**Reaching a target elastic constant C12 in PbTiO3 (P4mm) by adjusting the pressure**

We want to find the pressure at which PbTiO3 (P4mm) has an elastic constant C12 of 144 GPa, give or take 2 GPa. To find it, we run PBEsol calculations in Quantum ESPRESSO 7.5. The available settings are limited to 0, 4, 8 and 12 GPa.

Starting at 0 GPa, the result is 109 GPa. The value from the first run, made at one end of the range of settings, is too low. The remaining candidates all lie on one side of it. Taking 4 GPa next, we get 127 GPa.

A linear estimate from the last two runs points to about 7.8 GPa. The nearest setting we can use is 8 GPa, and it gives 143 GPa. The result falls within the tolerance, so the search is finished after three runs.

To close this part, the table below shows each of the runs in turn, in the order they were made.

<table>
<tr><th>pressure (GPa)</th><th>C12 (GPa)</th></tr>
<tr><td>0</td><td>109</td></tr>
<tr><td>4</td><td>127</td></tr>
<tr><td>8</td><td>143</td></tr>
</table>